Screening films with (010) faces for a target ionisation energy

To find which of 12 films with (010) faces has an ionisation energy of 4.807 eV within 0.100 eV, I calculated the ionisation energy for one candidate at a time with PBE+D3(BJ) in GPAW 26.7.0. Before these calculations, the structures had been relaxed with a different method, PBE. From earlier calculations we already know the band gap of each candidate:

| candidate | crystal structure | film | band gap (eV) |
|---|---|---|---|
| Al3GaAs3P(010) | Cm | 10.0 Å | 0.864 |
| Ga6As5P(010) | Cm | 18.2 Å | 0.851 |
| Hg3TeSe2(010) | Imm2 | 6.8 Å | 0.568 |
| ZnBe3O4(010) | Amm2 | 17.0 Å | 2.491 |
| Al2O3(010) | Pnnm | 19.4 Å | 3.211 |
| GeSnO4(010) | P2_1/c | 9.4 Å | 1.498 |
| SiGeN2O(010) | Cc | 8.6 Å | 2.307 |
| BiSb3Te3Se3(010) | Cm | 8.3 Å | 0.933 |
| SnSiO4(010) | Cmmm | 6.5 Å | 1.528 |
| B2AsN(010) | C2/m | 5.3 Å | 0.296 |
| Sb4Te3Se3(010) | C2/m | 8.3 Å | 1.075 |
| AlIn2As2P(010) | Cm | 8.4 Å | 1.264 |

Looking at earlier results for films with (010) faces, the ones with a larger band gap mostly show a higher ionisation energy, so the band gap serves as a guide in the choice.

1. For BiSb3Te3Se3(010), the first one tried, the ionisation energy is 4.679 eV.
2. The result is below the target, so I moved to a crystal with a larger band gap, namely Sb4Te3Se3(010) (1.075 eV). That gives 4.794 eV.

So this crystal is the one, found after two runs.